**Dependence of the mean nearest-neighbour distance of Zr2TiVS8 (P-3m1) on pressure**

For Zr2TiVS8 (P-3m1), the pressure that gives a mean nearest-neighbour distance of 2.4736 Å within 0.0010 Å is determined with rev-vdW-DF2, using VASP. The available settings are limited to 0, 1, 2 and 4 GPa.

At 0 GPa, a value of 2.4849 Å is obtained in the first run. The value obtained so far is too high. Since pressure usually brings the atoms closer together, 1 GPa was run next, and 2.4790 Å was obtained.

The last two runs, joined by a straight line, point to about 1.9 GPa. The nearest setting that can be used is 2 GPa, where 2.4734 Å is found. This lies within the tolerance of the target, and the search is stopped here.